**Matching a wanted formation energy among crystals of space group Cmmm**

The question is which of 10 crystals of space group Cmmm has a formation energy of -3.22 eV/atom, within 0.10 eV/atom. The formation energy is calculated with WC in SIESTA 5.4.2, for one candidate at a time. The table below lists the mean nearest-neighbour distance of each candidate. These values come from earlier calculations.

| candidate | mean nearest-neighbour distance (Å) |
|---|---|
| HfTi3O8 | 1.9609 |
| W2MoS9 | 2.3204 |
| AgMo3 | 2.7004 |
| W2MoSe9 | 2.4541 |
| LaTaO4 | 2.0497 |
| NbW3 | 2.7345 |
| W2MoO9 | 1.9029 |
| NbVO4 | 1.9739 |
| Mn3Zn4Pt | 2.6234 |
| SrCaZr2O6 | 2.1713 |

Earlier results for crystals of space group Cmmm show that those with a larger mean nearest-neighbour distance mostly have a higher formation energy. This guides the choice. The first candidate is AgMo3. Its formation energy comes out as 0.24 eV/atom. Since this is too high, LaTaO4 is chosen next. Its mean nearest-neighbour distance, 2.0497 Å, is smaller. It gives -3.19 eV/atom. So this crystal meets the target of -3.22 eV/atom. The search stops.